This search goes through 15 films with (11-20) faces to find one with an electron affinity of 1.45 eV within 0.10 eV. Candidates are calculated one by one using PBE in CP2K. The geometries come from an earlier relaxation with PBEsol.

The table below lists the band gap of each candidate, taken from earlier calculations.

| candidate | crystal structure | film | band gap (eV) |
|---|---|---|---|
| Ge4SnTe4Se(11-20) | R3m | 4.2 Å | 0.61 |
| SrAs2O6(11-20) | P-31m | 4.9 Å | 3.06 |
| SrCaO2(11-20) | P-6m2 | 5.1 Å | 0.86 |
| Cs2NaBr3(11-20) | P-3m1 | 7.1 Å | 3.60 |
| AlInCu2O4(11-20) | R-3m | 4.6 Å | 0.30 |
| AlInS3(11-20) | R3c | 9.4 Å | 1.36 |
| SnPbSeS(11-20) | P3m1 | 6.2 Å | 0.73 |
| Li2BrCl(11-20) | P3m1 | 12.0 Å | 5.25 |
| AlInAsP(11-20) | R3m | 6.1 Å | 0.54 |
| ScInPN(11-20) | R3m | 5.6 Å | 0.99 |
| AlIn2SbAs2(11-20) | P3m1 | 6.5 Å | 0.41 |
| Al2GaInSb4(11-20) | R3m | 4.4 Å | 1.25 |
| ZnHgSeS(11-20) | R3m | 4.1 Å | 1.79 |
| CaHfO2F2(11-20) | R3m | 7.4 Å | 4.25 |
| Ga5As3P2(11-20) | R3m | 7.9 Å | 1.07 |

Earlier results for films with (11-20) faces show that those with a larger band gap mostly have a smaller electron affinity. We use this to guide the choice.

For AlInS3(11-20), the first crystal we try, the result is 4.69 eV.

To bring the result down, we choose CaHfO2F2(11-20), whose band gap of 4.25 eV is larger. Its result is 1.36 eV.

This is the crystal we were looking for, so the search stops here.